### Screening films with (111) faces by electron affinity

This search goes through 10 films with (111) faces to find one with an electron affinity of 3.7 eV within 0.2 eV. Candidates are calculated one by one using PBE in GPAW 26.7.0. We start from the band gap of each candidate, which earlier calculations provide. The table shows the values.

| candidate | crystal structure | film | band gap (eV) |
|---|---|---|---|
| K2Te(111) | antifluorite | 14.3 Å | 2.1 |
| Si4H(111) | – | 13 Å, H-capped, H at the surface | 1.0 |
| Cs2SnI6(111) | Fm-3m | 20.9 Å | 0.4 |
| Si(111) | diamond | 9.4 Å, H-capped | 1.1 |
| SrF2(111) | fluorite | 16.9 Å | 6.3 |
| Sr3H4Br2(111) | – | 10 Å, Br at the surface | 2.1 |
| CdF2(111) | fluorite | 19.0 Å | 3.0 |
| Si3F(111) | – | 10 Å, H-capped, F at the surface | 0.9 |
| Rb2TiCl6(111) | Fm-3m | 5.9 Å | 2.3 |
| BaCl2(111) | fluorite | 12.8 Å | 5.3 |

The choice is guided by what earlier results show for films with (111) faces: where the band gap is larger, the electron affinity is mostly smaller.

1. For K2Te(111), the first crystal we try, the result is 1.5 eV.
2. That is too low, so we move to a crystal with a smaller band gap: Cs2SnI6(111), at 0.4 eV. It gives 5.3 eV.
3. Fitting a straight line to the last two results gives a band gap of about 1.1 eV. The best match left is Si(111) (1.1 eV), which comes out at 3.7 eV.

We found it: Si(111) comes out at 3.7 eV, within tolerance, after three runs.